### Looking through crystals that contain silicon for a wanted volume per atom

Candidates: 13 crystals that contain silicon. Wanted: a volume per atom of 11.65 Å³, allowing 0.60 Å³. Each is calculated in turn with PBE+U in VASP.

Known mean atomic mass for all candidates:

```
candidate              mean atomic mass (u)
Mn3CrSiO7 (P6_3)                       29.7
Fe4SiO7 (P3)                           30.3
EuSi4O9 (P-6c2)                        29.2
MgMnSi2O6 (C2/c)                       23.1
GdCoNi8Si2 (I4_1/amd)                  61.8
Eu2Zn5Si3 (P4mm)                       71.5
K3MnSi2O7 (P-1)                        26.2
Eu2Mo3Si4 (P2_1/c)                     78.2
EuTl3Si7 (R-3c)                        87.4
Li2LaGdSi3 (Cmcm)                      56.3
GdAgSi2 (C2/m)                         80.3
Ba2Eu3Si7 (P-62m)                      77.3
Ca2MnSi2O7 (P-42_1m)                   25.3
```

In earlier results for crystals that contain silicon, a larger volume per atom was mostly found together with a higher mean atomic mass. This steers the choice.

First candidate: EuTl3Si7, volume per atom 27.20 Å³. Since the last result is too high, tried MgMnSi2O6 (a lower mean atomic mass, 23.1 u) and got 11.85 Å³. Match found: this is the crystal that was looked for. Search closed.